Selection from crystals that contain gallium by volume per atom

Calculations with RPBE in VASP 6.6.1 are performed on one candidate at a time to find which of 11 crystals that contain gallium has a volume per atom of 26.6 Å³, within 0.6 Å³.

Known values of the mean atomic mass for the candidates are collected in the following table.

| candidate | mean atomic mass (u) |
|---|---|
| GaBi (rock salt) | 139.4 |
| Ga3Se (Cu3Au type) | 72.0 |
| GaN (rock salt) | 41.9 |
| GaSb3 (Fm-3m) | 108.8 |
| GaSb (I-4m2) | 95.7 |
| GaF (zinc blende) | 44.4 |
| GaAs (zinc blende) | 72.3 |
| GaSb (wurtzite) | 95.7 |
| GaF (CsCl type) | 44.4 |
| GaSb (zinc blende) | 95.7 |
| GaGe (zinc blende) | 71.2 |

The choice of candidates was guided by earlier results for crystals that contain gallium, according to which those with a higher mean atomic mass mostly show a larger volume per atom. For GaSb (I-4m2), the first crystal calculated, the volume per atom comes out as 24.9 Å³. The result lies below the target. Accordingly, GaSb3, whose mean atomic mass of 108.8 u is higher, is calculated next and gives 26.3 Å³. This crystal meets the target within the tolerance and is thus the one being looked for.